**Adjusting share of Pt replaced by Ir to reach a set volume per atom for Ni3Pd2Pt3Si4 (Pm)**

Question: at which share of Pt replaced by Ir does the volume per atom of Ni3Pd2Pt3Si4 (Pm) reach 13.54 Å³, within 0.02 Å³? Answered by calculations with PBE in the unnamed plane-wave code. Only the following settings are open for runs: 0, 33.3, 66.7 and 100 %.

Run 1, at 66.7 %, gives 13.27 Å³. The value is below the target, and the direction is not yet known. Second run at 33.3 % gives 13.39 Å³. The step was in the right direction but fell short. At 0 % the result is 13.53 Å³. That meets the target 13.54 Å³ within tolerance. Search stopped after three runs.